For CdHgS2 (Pna2_1), which thickness of a film with (100) faces gives a band gap of 2.09 eV, within 0.03 eV? Each run is an sX-LDA calculation in VASP. The geometries come from an earlier relaxation with HSE06. Only the following settings are available: 3.6, 7.2, 10.8 and 14.3 Å.

Start at 14.3 Å. Result: 1.45 eV. A value that is too low at an end setting leaves one direction open. The search takes that direction. 7.2 Å gives 1.80 eV. The step was in the right direction. It was too small. At 3.6 Å the value is 2.09 eV. The target was 2.09 eV. This result is within the tolerance, so the search ends.

For reference, all runs are shown below in order of execution.

\begin{tabular}{lr}
\hline
thickness (Å) & band gap (eV) \\
\hline
14.3 & 1.45 \\
7.2 & 1.80 \\
3.6 & 2.09 \\
\hline
\end{tabular}